The task is to identify, from 10 crystals of space group P3m1, a crystal whose bulk modulus equals 158 GPa within 4 GPa. I proceed candidate by candidate, calculating the bulk modulus with PET-OMAD-S in UPET.

Earlier calculations provide the mean nearest-neighbour distance of every candidate, and I collect them here.

| candidate | mean nearest-neighbour distance (Å) |
|---|---|
| Zn2Hg2SeS3 | 2.417 |
| YScN2 | 2.224 |
| InAlN2 | 1.980 |
| Be5CdSe6 | 2.250 |
| MgCd2Te3 | 2.802 |
| NbGaC2 | 2.017 |
| In2AuP3 | 2.466 |
| Al3GaP2N2 | 2.031 |
| CuAgPdSb | 2.648 |
| Cd3TeSeS | 2.606 |

For crystals of space group P3m1, previous results indicate that the bulk modulus is mostly lower when the mean nearest-neighbour distance is larger. This tells me which candidate to take next.

The first candidate is Al3GaP2N2, with a bulk modulus of 109 GPa. Too low. The next choice is therefore InAlN2, with a smaller mean nearest-neighbour distance of 1.980 Å. Its result is 159 GPa. I stop here, since this crystal meets the target of 158 GPa.